## Screening films with (10-11) faces that contain oxygen for a given band gap

The aim is to find which of 11 films with (10-11) faces that contain oxygen has a band gap of 3.654 eV, to within 0.100 eV. The band gap is calculated for one candidate at a time with PBE in the unnamed code. The candidates and their mean nearest-neighbour distance, as obtained in earlier calculations, are tabulated below.

| candidate | crystal structure | film | mean nearest-neighbour distance (Å) |
|---|---|---|---|
| NaNbO3(10-11) | R-3 | 4.5 Å | 1.9385 |
| Na2Nb2SO5(10-11) | – | 9 Å, S at the surface | 2.0265 |
| Ti8Ag2O5(10-11) | – | 11 Å, Ag at the surface | 2.0882 |
| Ag2O(10-11) | CdI2 type | 12.1 Å | 2.2930 |
| TiNiO3(10-11) | R-3 | 8.4 Å | 1.8676 |
| Ti8Co2O5(10-11) | – | 11 Å, Co at the surface | 2.0561 |
| Al2O3(10-11) | R-3c | 9.9 Å | 1.8075 |
| TiO2(10-11) | P3_121 | 3.9 Å | 1.8778 |
| Li2Nb2SeO5(10-11) | – | 9 Å, Se at the surface | 1.9664 |
| Ti2O(10-11) | CdI2 type | 11.4 Å | 2.0950 |
| LiNbO3(10-11) | R-3 | 17.3 Å | 1.9153 |

For films with (10-11) faces that contain oxygen, previous results indicate that the band gap is mostly smaller where the mean nearest-neighbour distance is larger, and the search makes use of this.

1. A first calculation, for Li2Nb2SeO5(10-11), returns 2.112 eV.
2. This is too low, so a crystal with a smaller mean nearest-neighbour distance comes next: TiNiO3(10-11), whose mean nearest-neighbour distance is 1.8676 Å. It gives 0.423 eV.
3. With TiNiO3(10-11) the value drifted away from the target instead of approaching it. This indicates that the mean nearest-neighbour distance is not the whole story, and the search continues. Since the result is below the target, Al2O3(10-11) is chosen next for its smaller mean nearest-neighbour distance of 1.8075 Å. Its result is 3.641 eV.

The result is within tolerance of the target, which identifies this as the crystal sought.